## Which biaxial strain in the (001) plane gives Nb3AsP2 (C2) the desired volume per atom

Target: a volume per atom of 16.037 Å³ for Nb3AsP2 (C2), within 0.040 Å³. Setting: biaxial strain in the (001) plane. Method: PET-OMAD-S in UPET 0.3.1. Calculations are available only at -1.6, -0.8, 0, +0.8 and +1.6 %.

Run one uses 0 % and gives 16.116 Å³.
The current result is too high. It is known that stretching a crystal usually gives it more volume. The search therefore moves to -0.8 %, which gives 15.916 Å³.
Results for -0.8 % and 0 % enclose the target of 16.037 Å³. These settings are neighbours, and both miss the tolerance. The best result is 16.116 Å³, for 0 %. Interpolating linearly gives an estimate of about -0.32 %.